For Al2Ga2BiAs3 (Pm), the mean nearest-neighbour distance depends on the biaxial strain in the (001) plane. This search finds the biaxial strain in the (001) plane that gives a mean nearest-neighbour distance of 2.5438 Å, within 0.0020 Å. The calculations are done with PET-OMat-S in UPET. Runs are possible only at the following settings: -1.5, 0, +1.5 and +3 %.

The search starts at 0 %. The result is 2.5244 Å.

The current value is too low. It is known that stretching a crystal usually moves its atoms apart. The search therefore moves to +1.5 %, which gives 2.5376 Å.

The last step went in the right direction but not far enough. The next run goes further, to +3 %. It gives 2.5448 Å.

This meets the tolerance. The workflow ends the search.

Interpolation gives about +2.79 % as the setting for exactly 2.5438 Å.